## Adjusting share of Se replaced by Te to reach a chosen density in Zn3HgSe4 (Cm)

Which share of Se replaced by Te brings the density of Zn3HgSe4 (Cm) to 6.135 g/cm³, within 0.008 g/cm³? Calculations with r2SCAN, done in VASP 6.6.1, settle this. Calculations can be done at 0, 25, 50, 75 and 100 % and at no other setting.

First run at 0 %. Result: 6.074 g/cm³.

Run 1 was at an end of the available range. The value was too low. The search continues on the one remaining side. Setting 25 % gives 6.133 g/cm³. At 25 %, the result is 6.133 g/cm³. The target is met after two runs.